### Searching crystals that contain tungsten for a given longitudinal speed of sound

There are 16 crystals that contain tungsten to choose from. We look for one with a longitudinal speed of sound of 4.438 km/s, within 0.080 km/s, calculating one candidate at a time with SevenNet-l3i5 in SevenNet 0.13.0. Earlier calculations give the volume per atom of every candidate. These values are collected in the following table.

\begin{tabular}{lrr}
\hline
candidate & structure & volume per atom (Å³) \\
\hline
W3Si5Ge & Cm & 14.01 \\
AlW3MoS8 & R3m & 18.07 \\
WSeO6 & P4mm & 13.57 \\
NbWSi2Ge2 & C2/m & 14.99 \\
ZrTiW2Si4 & Pmm2 & 15.90 \\
HfFe2W & P4/mmm & 14.62 \\
Pd3Rh5W & Imm2 & 14.82 \\
Ta2IrW & Heusler & 16.59 \\
W3GeSn2O15 & Cm & 12.71 \\
W3Ge2SnO15 & Cm & 12.35 \\
NbWC & P3m1 & 13.66 \\
In3WMo2O12 & C2/m & 12.69 \\
Mg6WTeO12 & R-3 & 11.43 \\
CoNiW2Si2 & R-3m & 14.64 \\
TaWC & P3m1 & 13.54 \\
W2Mo5 & C2/m & 16.01 \\
\hline
\end{tabular}

Among crystals that contain tungsten, a larger volume per atom has in earlier results mostly gone together with a lower longitudinal speed of sound. The search draws on this tendency. We begin with W3Ge2SnO15, which gives 5.928 km/s. This is too high, so a crystal with a larger volume per atom comes next. It is ZrTiW2Si4, with a volume per atom of 15.90 Å³, and it gives 4.885 km/s. A straight line through the last two results puts the target at a volume per atom of about 17.42 Å³. Among the remaining candidates, AlW3MoS8 comes nearest with 18.07 Å³, and it gives 4.398 km/s. With this result the target is met within the tolerance. This crystal is the answer, and the search took three runs.